The effective electron mass of crystals that contain oxygen and the choice of a suitable crystal

Using WC in Quantum ESPRESSO 7.5, the effective electron mass is calculated for one candidate after another, in order to find which of 10 crystals that contain oxygen reaches 0.244 mₑ within 0.030 mₑ. The geometries used here come from a relaxation carried out beforehand with PBEsol.

Earlier calculations give the following values of minimum direct gap for the candidates.

| candidate | structure | minimum direct gap (eV) |
|---|---|---|
| Zr2Pb3O7 | I4/mmm | 2.0 |
| ZrGeO4 | P-4m2 | 1.1 |
| LaYO3 | P3m1 | 4.3 |
| MgScGaO4 | R3m | 3.3 |
| ScAlO3 | P3m1 | 3.5 |
| YGaO3 | P3m1 | 1.4 |
| GaInCu2O4 | P-3m1 | 1.0 |
| LuNbO4 | P2_1 | 2.9 |
| LiGeBO4 | I-4 | 5.0 |
| Hf2Pb3O7 | I4/mmm | 2.0 |

The choice is guided by earlier results for crystals that contain oxygen: where the minimum direct gap is larger, the effective electron mass is mostly larger as well.

The search begins with LaYO3. Its effective electron mass is calculated to be 0.980 mₑ.

The value is too high. Taking Zr2Pb3O7 next, whose minimum direct gap is 2.0 eV and thus smaller, gives 0.399 mₑ.

The last two results, joined by a straight line, point to a minimum direct gap of about 1.4 eV. The nearest candidate left is YGaO3 (1.4 eV), which gives 0.271 mₑ.

This lies within the tolerance, and the crystal is accordingly the one sought.